Target effective electron mass among crystals of four elements

PBEsol calculations in ABINIT, one candidate at a time, seek an effective electron mass of 0.47 mₑ (within 0.02 mₑ) among 12 crystals of four elements.

For each candidate, the minimum direct gap from earlier calculations is as follows.

```
candidate           minimum direct gap (eV)
AlGa3B2N6 (Cm)                          2.8
GeSnSeS3 (P1)                           1.7
CsRbHfF6 (P3m1)                         7.3
AlGa2In2P5 (R3m)                        0.7
YGa2InO6 (R3)                           2.7
Zn3HgSe2S2 (P3m1)                       0.7
Mg4SiSnO8 (P3m1)                        2.9
ScAl2InO6 (R3)                          3.5
Al2InSb2As (I-4m2)                      0.3
Li2SnTeO6 (R3)                          2.0
ZrHfPb2O6 (I4mm)                        2.6
KAlSiO4 (P6_3)                          4.6
```

Earlier results for crystals of four elements show that a larger minimum direct gap mostly goes with a larger effective electron mass. This guides the choice among the candidates. The first candidate is CsRbHfF6, with an effective electron mass of 0.53 mₑ. Since the value is too high, the search moves to a smaller minimum direct gap: KAlSiO4 (4.6 eV), giving 0.48 mₑ. This crystal meets the target 0.47 mₑ within the tolerance and ends the search after two runs.